## Control of the lattice parameter b of Si2Sn (Cm) by the share of Si replaced by Ge

Which share of Si replaced by Ge gives Si2Sn (Cm) a lattice parameter b of 4.203 Å, within 0.005 Å? Runs with PET-MAD-S 1.6 in UPET 0.3.1 settle the question. Calculations are available only at the following settings: 0, 12.5, 62.5, 75 and 100 %.

At 100 %, the first run yields 4.250 Å. A value that is too high at an extreme setting leaves one direction open. The search moves to 75 %, which gives 4.202 Å. The result meets the target of 4.203 Å within the tolerance, so no further run is needed. The search took two runs. By interpolation, the setting for exactly 4.203 Å is about 75.5 %.